### A step-by-step search among films with (11-20) faces that contain antimony for a target ionisation energy

The target is an ionisation energy of 5.3 eV, with a tolerance of 0.1 eV. There are 9 films with (11-20) faces that contain antimony to choose from. We calculate them one at a time, with PBE0@PBE in GPAW. The structures used here were not relaxed with the same method. They were relaxed beforehand with PBEsol.

Before we start, let us look at what is known. Earlier calculations provide the band gap of each candidate. The table lists them.

| candidate | crystal structure | film | band gap (eV) |
|---|---|---|---|
| NaSbTe2(11-20) | R-3m | 10.9 Å | 1.6 |
| AlGaSbP(11-20) | R3m | 4.1 Å | 3.0 |
| Al2B3SbN6(11-20) | – | 9 Å, Sb at the surface | 5.0 |
| Ga5In3Sb2N10(11-20) | – | 8 Å, Sb at the surface | 3.0 |
| AlIn2Sb3(11-20) | P3m1 | 6.8 Å | 1.2 |
| AlGaSbAs(11-20) | R3m | 8.3 Å | 2.0 |
| Al2SbAs(11-20) | P3m1 | 4.2 Å | 3.0 |
| AlSb(11-20) | wurtzite | 10.9 Å | 2.2 |
| InBSbP(11-20) | P3m1 | 5.8 Å | 1.4 |

For films with (11-20) faces that contain antimony, a larger band gap mostly goes with a higher ionisation energy. Earlier results show this. It helps us pick the next candidate. Our first choice is InBSbP(11-20). For it we obtain 5.5 eV. The result is above what we want. We turn to AlIn2Sb3(11-20), which has a smaller band gap of 1.2 eV. Its calculation gives 5.3 eV. This crystal is the one we wanted. The search ends after two runs.